Goal: find, among 11 crystals of three elements, a crystal whose density is 11.1 g/cm³ within 0.2 g/cm³. Calculations use WC in SIESTA, one candidate at a time. The mean atomic mass of each candidate is already known and is listed below.

```
candidate,structure,mean atomic mass (u)
Zr3HfN4,P4/mmm,63.5
NaTi2O4,spinel,26.1
Pd2SiGe,Pmc2_1,78.4
GaInSe3,C2/m,84.3
MgCdSe2,P-4m2,73.7
LiHg2Bi,Heusler,154.3
TiNiSi2,P4/mmm,40.7
Mg3ZnO4,Cmmm,25.3
Al2SbP,P-4m2,51.7
SiGeC,P3m1,37.6
KTaO3,cubic perovskite,53.6
```

For crystals of three elements, past results show a higher mean atomic mass usually together with a higher density. Candidates are picked accordingly.

A first calculation on NaTi2O4 returns 3.8 g/cm³. The result lies below the target, so the search moves to a higher mean atomic mass. LiHg2Bi, at 154.3 u, gives 11.0 g/cm³. This is the crystal we were looking for, so the search stops here.